This section looks for a maximum zone-centre phonon frequency without LO shift of 246 cm⁻¹, within 20 cm⁻¹, among 13 crystals that contain arsenic. We compute the maximum zone-centre phonon frequency without LO shift of each candidate separately, with PBEsol in VASP 6.6.1. Earlier calculations give the bulk modulus of each candidate. The table lists these values.

```
candidate           bulk modulus (GPa)
Al3Ga2As3P2 (Imm2)                77.0
In4Sb3As (P-4m2)                  45.5
Al2Ga2SbAs3 (R3m)                 65.2
In2BAsP2 (I-4m2)                  79.8
Al2GaSbAs2 (I-4m2)                63.6
Al2SbAs (P4/mmm)                  76.2
ScAlAsP (Pmn2_1)                  66.5
GaIn2As2N (P3m1)                  73.2
In3BAs2P2 (Pmm2)                  69.7
InAs (Pa-3)                       55.1
Ga3AsP2 (Imm2)                    79.3
K5Sr2As3 (I4/mmm)                 20.4
In4AsP3 (P-43m)                   63.8
```

Among crystals that contain arsenic, earlier results link a higher bulk modulus to a higher maximum zone-centre phonon frequency without LO shift in most cases. This guides the search.

1. The search begins with ScAlAsP, which gives a maximum zone-centre phonon frequency without LO shift of 408 cm⁻¹.
2. This is too high. So a crystal with a lower bulk modulus is next: In4Sb3As, with a bulk modulus of 45.5 GPa. It gives 195 cm⁻¹.
3. The last two results suggest, on a straight line, a bulk modulus of about 50.5 GPa. So InAs comes next, with 55.1 GPa. It gives 215 cm⁻¹.
4. This lies below the target. We therefore try Al2GaSbAs2, whose bulk modulus is higher, at 63.6 GPa. Its result is 365 cm⁻¹.

The target was 246 cm⁻¹. By the data and the search rule, the wanted bulk modulus lies between 55.1 GPa and 63.6 GPa. None of the remaining candidates lies in this range. The closest was InAs, at 215 cm⁻¹. So the search found no crystal.